# Finding which of the films that contain tin reach a wanted surface energy

The aim is to find which of 14 films that contain tin has a surface energy of 0.88 J/m², within 0.06 J/m². The surface energy is calculated for one candidate at a time, with r2SCAN in the unnamed plane-wave code.

The table below lists the mean nearest-neighbour distance for each candidate. The values come from earlier calculations.

```
candidate           crystal structure    film  mean nearest-neighbour distance (Å)
Li2SnN2(11-20)                  P-3m1   8.1 Å                               2.0579
Si3Ge6SnPb2(10-10)               P31m  12.4 Å                               2.4933
Mg2SnO4(100)                     Pbam  13.0 Å                               1.9945
SnGeSiC(11-20)                    R3m   7.5 Å                               2.0440
TaSn2(101)                     I4/mcm  10.8 Å                               2.8146
HfTiNi2Sn2(110)                Pmn2_1   3.8 Å                               2.3914
SnPbO3(110)                      Cmcm   6.2 Å                               2.0734
Zn2GeSnAs4(100)                   I-4  14.4 Å                               2.4525
GeSn4Te5(100)                      I4  19.7 Å                               2.9129
BeCdSn2P4(100)                    I-4   5.7 Å                               2.2931
AuPdSn8(010)                     C222  17.3 Å                               2.7887
GeSnSb2Te5(010)                    Cm   9.3 Å                               2.8498
TaSi2SnC2(11-20)                 P3m1   9.3 Å                               2.0267
Cs2SnCl6(111)                   Fm-3m  12.4 Å                               2.7196
```

Among films that contain tin, a larger mean nearest-neighbour distance mostly goes with a lower surface energy, as earlier results show. The search uses this to choose the next candidate.

The search starts with HfTiNi2Sn2(110), which gives 1.91 J/m². Since the result is too high, GeSn4Te5(100) is chosen next for its larger mean nearest-neighbour distance of 2.9129 Å. It yields 0.22 J/m². Line through the last two results: mean nearest-neighbour distance ≈ 2.7092 Å. Nearest candidate left is Cs2SnCl6(111) at 2.7196 Å. It gives 0.08 J/m². The rule of thumb fails for Cs2SnCl6(111), whose result moved away from the target. The mean nearest-neighbour distance does not determine everything. Since the result is too low, Zn2GeSnAs4(100) is chosen next for its smaller mean nearest-neighbour distance of 2.4525 Å. It yields 0.90 J/m². The result meets the target of 0.88 J/m² within the tolerance. This crystal is the one sought, and the search ends after four runs.